## Which of the bismuth-doped crystals that contain molybdenum reaches a given substitution energy

We calculate the substitution energy of 11 bismuth-doped crystals that contain molybdenum one by one with PBEsol in the unnamed plane-wave code until one reaches 3.2 eV within 0.2 eV. The table below collects the change in volume per atom of every candidate from earlier calculations.

```
candidate   crystal structure                      defect  change in volume (%)
Re3MoTe4S4                R3m  Bi-doped, cell of 48 atoms                  3.90
Mo3Sn                   Pm-3n  Bi-doped, cell of 32 atoms                  0.58
MoSiSn                 P3_212  Bi-doped, cell of 27 atoms                  1.45
MoP                   WC type  Bi-doped, cell of 36 atoms                  3.43
Ti3MoCN3                 Amm2  Bi-doped, cell of 32 atoms                  4.12
W2MoSi6                  C2/m  Bi-doped, cell of 45 atoms                  2.21
MoN                   WC type  Bi-doped, cell of 36 atoms                  3.68
TiMo3N4                 P-6m2  Bi-doped, cell of 32 atoms                  3.88
W2Mo3Si3                 Ibam  Bi-doped, cell of 32 atoms                  3.08
TaW5Mo2                    Pm  Bi-doped, cell of 32 atoms                  1.34
WMoSi4C6                 P3m1  Bi-doped, cell of 48 atoms                  2.38
```

The choice follows a trend from earlier results for bismuth-doped crystals that contain molybdenum: where the change in volume per atom is larger, the substitution energy is mostly higher as well.

We calculate Bi-doped WMoSi4C6 first and obtain 4.6 eV.

Since the result is too high, the next candidate has a smaller change in volume per atom. We choose Bi-doped TaW5Mo2 (1.34 %) and obtain 3.2 eV.

This crystal meets the target of 3.2 eV, and the search stops.